Question: which of 10 crystals of space group P1 reaches a band gap of 1.35 eV, within 0.07 eV? Candidates are taken one by one and calculated with LDA in GPAW. Before these calculations, the structures had been relaxed with PBE.

We already have the mean atomic mass for all candidates, as listed here.

| candidate | mean atomic mass (u) |
|---|---|
| ScAgTeS | 78 |
| ZnCuPd2Ir4B4 | 96 |
| ScAlGa6O12 | 34 |
| Zr2HfGeO8 | 47 |
| SiGeTeS3 | 54 |
| Sc2AlIn3N6 | 45 |
| Ga2TeS2 | 66 |
| TaNbAl2N4O2 | 42 |
| CsRbLu2Se4 | 111 |
| TiSi2GeN4O2 | 26 |

In previous results for crystals of space group P1, the band gap is mostly smaller when the mean atomic mass is higher. That trend guides which candidate to try. Candidate 1 is TaNbAl2N4O2. The calculation gives 2.75 eV. Above the target. Next is Ga2TeS2, with a mean atomic mass of 66 u, which is higher. The calculation gives 0.88 eV. A linear estimate through the last two points gives a mean atomic mass of about 60 u. The remaining crystal closest to that is SiGeTeS3, at 54 u. It comes out at 1.32 eV. That matches the target 1.35 eV within the tolerance, and the search ends after three runs.